We search 13 crystals that contain zirconium for a transverse speed of sound of 3.76 km/s, within 0.10 km/s, calculating one candidate after another with PET-OMat-S in UPET 0.3.1.

The table shows the mean nearest-neighbour distance of every candidate, taken from earlier calculations.

| candidate | structure | mean nearest-neighbour distance (Å) |
|---|---|---|
| ZrHfTi2N4 | P4/mmm | 2.1988 |
| ZrHf2CN2 | Pm | 2.2799 |
| Zr3CN | R3c | 2.2759 |
| ZrSiS | P4/nmm | 2.6157 |
| Zr4HfTi2WN8 | I4/mmm | 2.2361 |
| ZrMoN2 | P312 | 2.2306 |
| ErZrHf2 | Pmm2 | 3.1894 |
| BaZrPI | R3m | 2.8746 |
| Zr4Co4Sb3As | P-43m | 2.6033 |
| ZrTi5N6 | C2/m | 2.1054 |
| ZrHf3N4 | C2/m | 2.2564 |
| Zr3HfAl4N8 | P-3m1 | 2.1438 |
| ZrNbZn2 | Amm2 | 2.6613 |

The choice follows a trend seen for crystals that contain zirconium. Earlier results show that a larger mean nearest-neighbour distance mostly comes with a lower transverse speed of sound. We start with ZrHfTi2N4: 4.15 km/s. Too high. We move to a larger mean nearest-neighbour distance and take Zr3CN, with 2.2759 Å, which gives 3.81 km/s. That is close enough to 3.76 km/s. This crystal is the answer, and the search took two runs.